Effective electron mass of crystals that contain caesium: screening for a target value

One candidate at a time, revPBE+D3(BJ) calculations in SIESTA are used to find which of 8 crystals that contain caesium reaches an effective electron mass of 0.366 mₑ, to within 0.010 mₑ.

The table below lists the band gap for each candidate, as obtained in earlier calculations.

| candidate | structure | band gap (eV) |
|---|---|---|
| Cs2SnPbI5Br | Pmmm | 0.74 |
| CsKAgSbCl6 | F-43m | 1.38 |
| Cs2GePbI6 | P4/m | 0.92 |
| Cs2O | R-3m | 1.16 |
| Cs2SnPbI4Br2 | Pmmm | 0.62 |
| CsKCd2Cl6 | Fm-3m | 1.94 |
| Cs2SnPbI6 | P4/mmm | 0.61 |
| Cs2SnPbIBr5 | Pmmm | 0.84 |

In earlier results for crystals that contain caesium, the effective electron mass is mostly larger where the band gap is larger. This was taken as a guide for the search among crystals that contain caesium. Cs2SnPbI4Br2 is calculated first: 0.110 mₑ. Below target, hence a candidate with a larger band gap: CsKAgSbCl6 (band gap 1.38 eV) gives 0.363 mₑ. CsKAgSbCl6 meets the target with 0.363 mₑ, after two runs.